To find a crystal with a Young's modulus of 85.03 GPa, within 10.00 GPa, among 10 crystals of space group Imm2 that contain nitrogen, we calculate the Young's modulus of the candidates one by one, with PET-OMat-S in UPET.

For each candidate the formation energy is known from earlier calculations, and the values are as follows.

| candidate | formation energy (eV/atom) |
|---|---|
| ZrWN2 | −0.98 |
| Ga5As4N | −0.24 |
| B7As2P3N2 | −0.10 |
| Ta5MoC3N3 | −0.67 |
| ZrHfTi3N5 | −1.76 |
| HfVN2 | −1.28 |
| Ga3SbPN | −0.05 |
| B5As2N3 | −0.21 |
| TiNb3N4 | −1.25 |
| Hf2TiCN2 | −1.54 |

In earlier results for crystals of space group Imm2 that contain nitrogen, the formation energy and the Young's modulus mostly move in opposite directions: a higher formation energy tends to come with a lower Young's modulus. This informs which candidate we take. The search begins with Hf2TiCN2, whose Young's modulus turns out to be 388.22 GPa. Since the value is too high, we pick a candidate with a higher formation energy. That is Ga5As4N, at −0.24 eV/atom, which yields 104.49 GPa. From a linear estimate based on the last two results, the target lies at a formation energy of about −0.15 eV/atom. The nearest remaining candidate, B7As2P3N2 with −0.10 eV/atom, gives 292.47 GPa. Contrary to the rule of thumb, B7As2P3N2 took us further from the target. The formation energy alone does not decide the outcome, and we carry on. We are above the target, so we move to a higher formation energy and take Ga3SbPN (−0.05 eV/atom). The result is 88.58 GPa. That matches the target of 85.03 GPa, so this crystal is the one sought.